The target is a formation energy of −0.1515 eV/atom for Al3Ga4InAs8 (Pm), within 0.0100 eV/atom. The setting to vary is the share of As replaced by Sb. Each run uses PBEsol in the unnamed code. The search is limited to the settings 0, 12.5, 50, 75 and 100 %.

At 100 %, the first run yields −0.1065 eV/atom.

An extreme setting was tried first. The value there is too high. Only one direction is left open. Setting 75 % is run next. It yields −0.1483 eV/atom. The target of −0.1515 eV/atom is met within the tolerance. The search stops here.